Which of 13 crystals that contain phosphorus has an effective electron mass of 0.34 mₑ, within 0.01 mₑ? The effective electron mass is calculated for one candidate at a time with PBE+D3(BJ) in GPAW 26.7.0. Prior to these calculations, the structures were relaxed with PBEsol.

For each candidate, the minimum direct gap from earlier calculations is given in the table below.

| candidate | structure | minimum direct gap (eV) |
|---|---|---|
| AlGa2As2P | C2 | 1.35 |
| Ga2InP3 | I-4m2 | 1.29 |
| Ga4In2AsP5 | Cm | 0.61 |
| GaIn3P4 | Pmm2 | 0.82 |
| Al2In2SbP3 | Cmm2 | 0.44 |
| AlGa2As2P | P3m1 | 1.15 |
| AlGaIn6P8 | Pm | 0.84 |
| Al2Ga3InP6 | P-4m2 | 1.50 |
| Al6SbAs2P3 | C2 | 1.15 |
| Al3As2P | P3m1 | 2.18 |
| AlGaInP3 | P3m1 | 1.18 |
| Ga2InAsP2 | Imm2 | 0.78 |
| In3AsP2 | Imm2 | 0.30 |

The choice of the next candidate follows a tendency seen in earlier results for crystals that contain phosphorus, where a larger minimum direct gap mostly goes with a larger effective electron mass.

A first calculation for Ga4In2AsP5 yields 0.11 mₑ.

Because this is too low, the search moves to Al2Ga3InP6, a crystal with a larger minimum direct gap of 1.50 eV. Its result is 0.34 mₑ.

This crystal is therefore the one that was sought, and the search ends after two runs.